The question is simple to state: what biaxial strain in the (001) plane gives Ga3AlAs4 (P-43m) a minimum direct gap of 0.57 eV, to within 0.02 eV? Calculations with WC in SIESTA provide the answer. Before these calculations, I relaxed the crystal structures with r2SCAN. For this question, I am limited to -1.2, 0, +1.2 and +2.4 %.

I start with a run at 0 % and obtain 0.74 eV. That is too high, and a single run does not tell me which way to go, so I make a second run at +2.4 %. It gives 0.39 eV.

The linear estimate from the last two runs puts the target at about +1.2 %. The nearest setting I can use is +1.2 %, and there I get 0.57 eV. That is close enough to the target of 0.57 eV, and I stop after three runs.